This section determines which thickness of a film with (11-20) faces brings the mean nearest-neighbour distance of TaNbN2 (P-6m2) to 2.037 Å within 0.004 Å, using PBE in GPAW. Calculations are available only at 4.5, 6, 7.4 and 8.9 Å.

The initial run is made at 6 Å and gives 2.072 Å. The value exceeds the target, but one run alone does not reveal the direction to go. A second run at 7.4 Å gives 2.106 Å.

Reversing the direction of the last step, the next run at 4.5 Å gives 2.036 Å. The value falls within the tolerance, which ends the search after three runs.

The following table summarises every run discussed above, listed in the order of execution.

```
thickness (Å)  mean nearest-neighbour distance (Å)
6                                            2.072
7.4                                          2.106
4.5                                          2.036
```